## Density across crystals that contain tin: a search for a target value

The target is a density of 6.98 g/cm³, with a tolerance of 0.30 g/cm³. We compute candidates from 15 crystals that contain tin one after the other, using PBEsol in VASP.

The following table gives the known mean atomic mass of each candidate:

```
candidate             mean atomic mass (u)
V4Ge5Sn (I-4)                        68.56
CdSn3S4 (Pm-3m)                      74.60
WSn2 (P6_422)                       140.42
Sn2PbTe3 (P-3m1)                    137.90
Ni2HgSn (P6mm)                      109.17
SnPbPF (Amm2)                        93.97
Ag5Pd4Sn3 (P3m1)                    110.10
Sn2Pb3Te3S2 (Imm2)                  130.59
Al3Cu2Sn (Fmm2)                      54.46
AuSn2Sb2 (Aea2)                     135.58
Zn2Sn3O5 (I4/mmm)                    56.69
Co3GeSnS2 (R-3m)                     61.75
Ge7Sn5 (Cm)                          91.83
In2Ag7Au5Sn2 (I-42m)                137.94
SnPb6Se7 (R-3)                      136.76
```

Among crystals that contain tin, a higher mean atomic mass mostly goes with a higher density, according to earlier results. We use this to pick the next candidate.

We begin with Zn2Sn3O5 and find 6.17 g/cm³. Too low. Next comes V4Ge5Sn, with a higher mean atomic mass of 68.56 u. We obtain 6.43 g/cm³. Drawing a straight line through the last two results, we expect the target at a mean atomic mass of about 93.67 u. The nearest candidate left is SnPbPF (93.97 u), which yields 7.00 g/cm³. The value meets the target of 6.98 g/cm³ within the tolerance, so this crystal is the one we want.